Calculations with LDA in CP2K were used to determine at which strain along [0001] under uniaxial stress the volume per atom of SnC (P6_3mc) came to 15.337 Å³, within 0.009 Å³. Runs could be performed only at 0, +0.5, +1 and +1.5 %.

A first run was made at +0.5 % and gave 15.276 Å³.

Because stretching a crystal usually gives it more volume, and the value obtained so far was too low, the appropriate next setting was +1 %. It gave 15.334 Å³.

This was within the tolerance, and the search ended there.